Which pressure brings the mean nearest-neighbour distance of AlGa3P4 (Amm2) to 2.324 Å within 0.003 Å? SevenNet-l3i5 runs in SevenNet 0.13.0 decide it. Only 0, 1.5, 3, 4.5 and 6 GPa are available as settings.

Beginning at 0 GPa: 2.377 Å. Because pressure usually brings the atoms closer together and the current value is too high, 3 GPa is tried next. It gives 2.349 Å. A straight line through the last two results points to about 5.7 GPa. 6 GPa is the nearest setting and gives 2.325 Å. This is within tolerance, and the search ends after three runs.